We want the biaxial strain in the (001) plane that brings the band gap of Al2SbAs (P-4m2) to 0.619 eV, give or take 0.001 eV. Calculations with PBEsol, run in VASP 6.6.1, are used to find it. Runs can only be done at 0, +1, +2 and +3 %. Nothing in between is available.

Starting at +1 %, the result is 0.616 eV. Too low so far. A second run at +2 % is needed to see which way to move. Result: 0.546 eV. Wrong direction. Going to the other side, at 0 %, gives 0.619 eV. This meets the target of 0.619 eV to within the tolerance, and the search ends.